The question is which share of Al replaced by Zn gives Ti2Al3Cu (Cm) a lattice parameter c of 5.631 Å, allowing 0.001 Å. It is settled by PBE calculations in VASP 6.6.1. Calculations are available only at the following settings: 0, 5.56, 8.33 and 16.67 %.

A first calculation at 0 % returns 5.637 Å. Too high a value at the very first setting, which lies at one end of the range, leaves settings on one side only. Of these, 5.56 % is tried next and gives 5.631 Å. That result meets the target of 5.631 Å within the tolerance, so no further runs are needed.